## Screening crystals that contain silicon for a given minimum direct gap

The goal is a crystal with a minimum direct gap of 0.56 eV. A deviation of up to 0.10 eV is accepted. There are 14 crystals that contain silicon to choose from. We calculate them one by one with HSE06 in PySCF 2.15.1. Before these calculations, the structures were relaxed with a different method, r2SCAN. The known mean atomic mass of the candidates is as follows.

```
candidate              mean atomic mass (u)
SiGe (P-3m1)                           50.4
SiGe (P-6m2)                           50.4
LiGaSi (half-Heusler)                  34.9
Si2GeSn (R3m)                          61.9
SiSnPb2As4 (I-4)                      107.6
Ru4Si3Ge (R3)                          70.1
SiGe (Pmna)                            50.4
SiSn (P-6m2)                           73.4
Si2Sn (I-4m2)                          58.3
SnSiO4 (Cmmm)                          35.1
SiC (wurtzite)                         20.0
TiSiO4 (Cmmm)                          23.3
Si5GeSn2 (Cmm2)                        56.3
SiGe (zinc blende)                     50.4
```

In earlier results for crystals that contain silicon, the mean atomic mass and the minimum direct gap mostly move in opposite directions. A higher mean atomic mass thus points to a smaller minimum direct gap. This guides the choice. The first candidate is SiGe (Pmna). Its minimum direct gap comes out at 1.21 eV. The value exceeds the target. A higher mean atomic mass is called for. Si2Sn has 58.3 u and gives 0.93 eV. The last two results define a straight line. It meets the target at a mean atomic mass of about 68.7 u. Ru4Si3Ge, at 70.1 u, is nearest among those left. It yields 0.73 eV. From the last two results, a linear estimate gives a mean atomic mass of about 80.1 u. Among the remaining crystals, SiSn is nearest, at 73.4 u. The calculation gives 0.74 eV. For SiSn, the value moved away from the target, contrary to the rule of thumb. The mean atomic mass alone does not decide the result. We continue. Since the result is too high, SiSnPb2As4 comes next. Its mean atomic mass of 107.6 u is higher. The calculation gives 0.64 eV. This is the crystal that was sought.